The question here is which of 10 crystals of space group I-4m2 has an electron mean free path at 300 K of 4.0 nm, within 0.3 nm. We calculate the electron mean free path at 300 K for one candidate at a time, using PBEsol in the unnamed code. For each candidate, the Drude plasma energy from earlier calculations is listed here.

| candidate | Drude plasma energy (eV) |
|---|---|
| InAu2Pd | 7.15 |
| BaMgIn3 | 3.85 |
| CoCuRhMo | 4.58 |
| TiGa2Ag | 4.85 |
| HfPdRuSi2 | 4.92 |
| HfNiRuSi2 | 4.66 |
| HfPtRuSi2 | 5.01 |
| AlCuAu2 | 6.49 |
| InNiAu2 | 6.29 |
| TiCu2Ag | 3.89 |

Earlier results suggest a useful rule for crystals of space group I-4m2: those with a higher Drude plasma energy mostly have a longer electron mean free path at 300 K. The search followed this rule.

The search begins with HfPdRuSi2. Its electron mean free path at 300 K is 6.3 nm. The result is above the target. We therefore pick TiCu2Ag, whose Drude plasma energy is lower at 3.89 eV, and obtain 3.8 nm. TiCu2Ag gives 3.8 nm and meets the target after two runs.